**Finding the biaxial strain in the (100) plane at which In2Ag9Au (P4/mmm) reaches a target volume per atom**

Which biaxial strain in the (100) plane gives In2Ag9Au (P4/mmm) a volume per atom of 17.08 Å³? We accept results within 0.02 Å³. The calculations use VASP with PBEsol. The available settings are -2.4, -1.2, 0, +1.2 and +2.4 %. Runs at any other setting are not possible.

At 0 %, the first run gives 17.38 Å³. So far the result is too high. Because stretching a crystal usually gives it more volume, the next setting is -2.4 %. It gives 17.09 Å³. It is within the tolerance. So two runs were enough to reach the target.